Adjusting biaxial strain in the (10-10) plane to reach a specified minimum direct gap in BaTiO3 (R3m)

At which biaxial strain in the (10-10) plane does the minimum direct gap of BaTiO3 (R3m) reach 3.31 eV, within 0.03 eV? Calculations with SCAN in VASP 6.6.1 are used to find it. Before these calculations, all structures were relaxed with PBE. The available settings are -1.6, -0.8, 0, +0.8 and +1.6 %, and runs at any other setting are not possible.

A first calculation at 0 % yields 3.44 eV. Since one run cannot show the direction, and the value is above the target, the next run is at -1.6 %. It yields 3.05 eV. A straight line through the last two runs reaches the target at about -0.53 %. The nearest available setting is -0.8 %, which gives 3.31 eV. This is within the tolerance, and the search ends after three runs.

All runs described above are listed below in the order in which they were made.

```
strain (%)  minimum direct gap (eV)
0                              3.44
-1.6                           3.05
-0.8                           3.31
```